### Controlling the volume per atom of Si5GeN8 (Pm) by strain along [100] under uniaxial stress

The question is at which strain along [100] under uniaxial stress the volume per atom of Si5GeN8 (Pm) reaches 10.73 Å³, within 0.01 Å³. Calculations with PBEsol in GPAW answer it. Calculations are available only at -3, -1.5, 0, +1.5 and +3 %, so the answer must be chosen from these settings.

Starting at +1.5 % gives 10.95 Å³. The value so far is too high. Since stretching a crystal usually gives it more volume, the next run uses -1.5 %, which gives 10.80 Å³. A straight line through the last two runs reaches the target near -2.9 %. The nearest available setting, -3 %, gives 10.73 Å³. This meets the target of 10.73 Å³ within the tolerance, and no further runs are needed.